Selecting among selenium-doped crystals that contain nitrogen by substitution energy

We screened 12 selenium-doped crystals that contain nitrogen for a substitution energy of 3.38 eV, within 0.20 eV, by calculating one candidate at a time with PBE in Quantum ESPRESSO.

Values of the change in volume per atom from earlier calculations were available for all candidates and are given below.

| candidate | crystal structure | defect | change in volume (%) |
|---|---|---|---|
| ZrNbN2 | P-3m1 | Se-doped, cell of 32 atoms | 4.4 |
| YIn3N4 | Pm-3m | Se-doped, cell of 32 atoms | 5.7 |
| Sc4InN5 | C2/m | Se-doped, cell of 30 atoms | 4.9 |
| ScAlN2 | R-3m | Se-doped, cell of 28 atoms | 6.4 |
| Sc5AlN6 | C2/m | Se-doped, cell of 24 atoms | 6.1 |
| Al2PN | R-3m | Se-doped, cell of 28 atoms | 2.1 |
| Ti2NbCN2 | P3m1 | Se-doped, cell of 24 atoms | 5.9 |
| Si5GeN8 | Pm | Se-doped, cell of 28 atoms | 6.4 |
| Al4P3N | P-43m | Se-doped, cell of 32 atoms | 0.9 |
| Nb2WCN2 | P3m1 | Se-doped, cell of 24 atoms | 4.9 |
| GaInN2 | R3m | Se-doped, cell of 28 atoms | 5.8 |
| Ga4P3N | P-43m | Se-doped, cell of 32 atoms | 4.7 |

Candidates were chosen according to earlier findings for selenium-doped crystals that contain nitrogen, in which a larger change in volume per atom mostly accompanied a higher substitution energy.

1. We began with Se-doped Si5GeN8, which gave 6.35 eV.
2. To lower the result, we selected Se-doped Ga4P3N, whose change in volume per atom of 4.7 % was smaller, and obtained -1.40 eV.
3. Drawing a straight line through the last two results gave an estimated change in volume per atom of about 5.7 %. The closest remaining candidate was Se-doped YIn3N4, with 5.7 %, which gave 1.00 eV.
4. This result was too low, so a crystal with a larger change in volume per atom was taken next: Se-doped Sc5AlN6, with 6.1 %, gave 3.31 eV.

This crystal was therefore identified as the one sought, and the search ended after four runs.